I searched for the biaxial strain in the (001) plane that gives SnO2 (rutile) a density of 7.041 g/cm³, accepting a deviation of 0.010 g/cm³. All runs used rigid-ion Morse with LAMMPS 22 Jul 2025. Calculations can only be run at the following settings: -2.4, -1.6, -0.8 and 0 %.

At 0 %, the calculation gives 6.971 g/cm³. At this point the result is too low. It is known that stretching a crystal usually lowers its density, so the search moves to -0.8 %. This gives 7.047 g/cm³. This agrees with 7.041 g/cm³ within the tolerance, so no further runs are needed.